The pressure at which Cu3Au (Cu3Au type) reaches the wanted Fermi velocity

We looked for the pressure that brings the Fermi velocity of Cu3Au (Cu3Au type) to 8.593 ×10⁵ m/s, with a tolerance of 0.009 ×10⁵ m/s, using PBEsol in GPAW 26.7.0. The runs were limited to 0, 5, 10, 15 and 20 GPa, so no other settings were available to us.

The run at 0 GPa comes out at 8.510 ×10⁵ m/s. The value from the first run, at the extreme setting, was too low. With only one direction left to go, we moved on to 5 GPa. This run gave 8.551 ×10⁵ m/s. From a straight line through the last two runs we expect the target at about 10.1 GPa. The nearest setting is 10 GPa, giving 8.596 ×10⁵ m/s. We stopped here, since this result is within the tolerance. In total the search took three runs.